Calculations with PBEsol in FLEUR are used to find out at which pressure the minimum direct gap of MgBe2N2 (P-3m1) equals 5.10 eV, to within 0.02 eV. Runs are available only at the following settings: 0, 1.5, 3 and 4.5 GPa.

The starting point is 4.5 GPa, and the result there is 5.29 eV. Because the first run was made at an extreme setting and came out too high, every remaining choice lies on one side of it. The workflow therefore moves to 3 GPa, and this run returns 5.21 eV. The last two results define a straight line that reaches the target at about 0.9 GPa. Since the closest setting available is 1.5 GPa, the next run uses it and gives 5.13 eV. The last step went the right way but not far enough, so the next run is at 0 GPa, further on. It gives 5.04 eV. No available setting meets the tolerance. The neighbouring settings 0 GPa and 1.5 GPa give results on either side of 5.10 eV, and of the two, 1.5 GPa comes closest with 5.13 eV. Interpolating linearly between them places the target near 1.0 GPa.

For reference, the following table gives each run in sequence, as it was performed.

```
pressure (GPa)  minimum direct gap (eV)
4.5                                5.29
3                                  5.21
1.5                                5.13
0                                  5.04
```